The formation energy of 13 crystals of space group Imm2 that contain selenium is calculated one by one with LDA in SIESTA until one comes to -0.3046 eV/atom within 0.0400 eV/atom.

For each candidate, the mean nearest-neighbour distance is known from earlier calculations:

\begin{tabular}{lr}
\hline
candidate & mean nearest-neighbour distance (Å) \\
\hline
CdHg4Se5 & 2.6273 \\
Mg3Se2S & 2.4841 \\
ZnHg2Te2Se & 2.6550 \\
Cd2PbTe2Se & 2.7608 \\
Zn2PbTe2Se & 2.6349 \\
Zn5TeSe2S2 & 2.3804 \\
Mg5TeSe2S2 & 2.5139 \\
Zn5Te4Se & 2.5464 \\
MgCdHg3Se5 & 2.6042 \\
Hg2PbTe2Se & 2.7909 \\
Mg3TeSeS & 2.5525 \\
Hg5TeSe2S2 & 2.5947 \\
ZnCd2Hg2Se5 & 2.5706 \\
\hline
\end{tabular}

Among crystals of space group Imm2 that contain selenium, a larger mean nearest-neighbour distance has mostly gone with a higher formation energy in earlier results. The choice of the next candidate relies on this, within crystals of space group Imm2 that contain selenium only. The first candidate is ZnHg2Te2Se, with a formation energy of -0.1723 eV/atom. The result exceeds the target. Next is CdHg4Se5, whose mean nearest-neighbour distance is smaller at 2.6273 Å, and it gives -0.2807 eV/atom. This matches the target of -0.3046 eV/atom within the tolerance, so the crystal is the one looked for.